The target is a density of 8.18 g/cm³ for Nb3Mo3C4 (P4mm), within 0.02 g/cm³. The setting to vary is the biaxial strain in the (001) plane. Each run uses MACE-MPA-0 in MACE 0.3.16. The available settings are -1.6, -0.8, 0, +0.8 and +1.6 %, and no others.

First run: 0 %. Result: 8.24 g/cm³.
At this point the value is too high. The next setting follows from a known fact: stretching a crystal usually lowers its density. So we take +1.6 %. This gives 8.09 g/cm³.
Draw a straight line through the last two results. It meets the target near +0.64 %. So the next run is at +0.8 %, which gives 8.17 g/cm³.
This meets the target 8.18 g/cm³. No further runs are needed.

The table gives every run from above, in the order of calculation.

```json
[
  {"strain (%)": 0, "density (g/cm³)": 8.24},
  {"strain (%)": 1.6, "density (g/cm³)": 8.09},
  {"strain (%)": 0.8, "density (g/cm³)": 8.17}
]
```